We now use SevenNet and SevenNet-0 to find out at what biaxial strain in the (010) plane the mean nearest-neighbour distance of FeHO2 (Pnma) comes to 1.438 Å, allowing a tolerance of 0.002 Å. Each calculation has to use one of the settings listed here: 0, +1, +2 and +3 %.

The first run, at 0 %, gives 1.419 Å.

At the moment the value is too low. It helps to recall that stretching a crystal usually moves its atoms apart. Following this, we choose +1 %, and the result is 1.428 Å.

Using a linear estimate based on the last two runs, the target should lie at about +2.1 %. We try +2 %, the nearest available setting, which gives 1.439 Å.

That is close enough to the target of 1.438 Å, and we can stop.